Target: a volume per atom of 11.75 Å³ for LuSc2AlO6 (P-6m2), within 0.04 Å³. Setting varied: pressure. Method: r2SCAN in VASP. The data set covers 0, 1.5, 3 and 6 GPa and no other settings.

First run: at 6 GPa, 11.67 Å³. Because pressure lowers the volume per atom, a value that is too low calls for a move to 1.5 GPa. The run with 1.5 GPa gives 11.95 Å³.

The runs at 1.5 GPa and 6 GPa are on either side of the target. A run at 3 GPa in between gives 11.85 Å³. No setting meets the target. 3 GPa and 6 GPa are neighbours, and the target of 11.75 Å³ lies between their results. Neither result is within the tolerance. The closest is 6 GPa, with 11.67 Å³. A straight line between the two results reaches 11.75 Å³ at about 4.7 GPa.